The task is to find, among 11 crystals of space group Cmc2_1, a crystal with a band gap of 0.715 eV, to within 0.050 eV. Each candidate is calculated separately with PBE in GPAW 26.7.0. These calculations start from structures relaxed with rev-vdW-DF2.

The mean atomic mass of every candidate is already known and is listed below.

```
candidate   mean atomic mass (u)
ZrGeTe4                   112.38
GeSnTe4                   116.96
GePbO2                     77.96
Sn2SbS2Cl3                 66.21
SnO                        67.35
MgGeO2                     32.23
HfGeTe4                   126.92
Sn2SbS2I3                 100.50
ZnGeO2                     42.50
Sn2SbS2Br3                 82.88
GeSnO2                     55.83
```

Within crystals of space group Cmc2_1, earlier results show that the band gap is mostly smaller when the mean atomic mass is higher. Candidates are chosen with this in mind.

1. First we calculate MgGeO2: the band gap is 1.822 eV.
2. The value is too high. GePbO2, with a higher mean atomic mass of 77.96 u, comes next and gives 1.534 eV.
3. The result exceeds the target. We pick a crystal with a higher mean atomic mass, GeSnTe4 at 116.96 u, and obtain 0.000 eV.
4. A straight line through the last two results puts the target at a mean atomic mass of about 98.78 u. Of those left, Sn2SbS2I3 comes nearest (100.50 u), and it gives 0.686 eV.

With this result the target of 0.715 eV is met, and the search among the crystals is complete.